**Matching a target Young's modulus within crystals with the rock-salt structure that contain tellurium**

Which of 12 crystals with the rock-salt structure that contain tellurium has a Young's modulus of 45.3 GPa, within 1.0 GPa? I calculate the Young's modulus one candidate at a time with PET-OMat-S in UPET 0.3.1. Earlier calculations give the mean nearest-neighbour distance of each candidate:

| candidate | mean nearest-neighbour distance (Å) |
|---|---|
| HgTe | 3.07 |
| InTe | 3.15 |
| SnTe | 3.20 |
| BaTe | 3.55 |
| MgTe | 2.99 |
| MnTe | 2.88 |
| CrTe | 2.86 |
| YTe | 3.08 |
| ScTe | 2.95 |
| PbTe | 3.29 |
| GeTe | 3.00 |
| CdTe | 3.07 |

For crystals with the rock-salt structure that contain tellurium, earlier results show mean nearest-neighbour distance and Young's modulus mostly moving in opposite directions: a larger mean nearest-neighbour distance usually means a lower Young's modulus. I pick candidates accordingly. First, CrTe: 68.3 GPa. That is too high, so I turn to a crystal with a larger mean nearest-neighbour distance: PbTe, at 3.29 Å. It gives 45.8 GPa. The result is close enough to 45.3 GPa. I take this crystal as the answer.